**Screening crystals of two elements for a chosen band gap**

Out of 14 crystals of two elements, which one has a band gap of 5.751 eV within 0.200 eV? Candidates are calculated one at a time with rSCAN in Quantum ESPRESSO to answer this. Before these calculations, all structures had been relaxed with PBE.

Below are the candidates together with their mean atomic mass, which is known already.

```
candidate	mean atomic mass (u)
CuO (rock salt)	39.8
SiO2 (rutile)	20.0
Cs2S3 (Cmc2_1)	72.4
TiPt3 (Cu3Au type)	158.3
TiC (rock salt)	29.9
KO (P-62m)	27.5
La2O3 (P-3m1)	65.2
TiRh3 (Cu3Au type)	89.1
CoSi (rock salt)	43.5
WSi2 (I4/mmm)	80.0
SiC (zinc blende)	20.0
AgCl (rock salt)	71.7
CuCl (wurtzite)	49.5
KS (P-62m)	35.6
```

The choice of candidates is guided by earlier results for crystals of two elements, in which a higher mean atomic mass has mostly gone together with a smaller band gap.

For the first candidate, TiC, the calculated band gap is 0.000 eV. The value falls short, so the next choice is SiO2, whose mean atomic mass of 20.0 u is lower. Its result is 5.680 eV. Since this meets the target value 5.751 eV, the search is finished.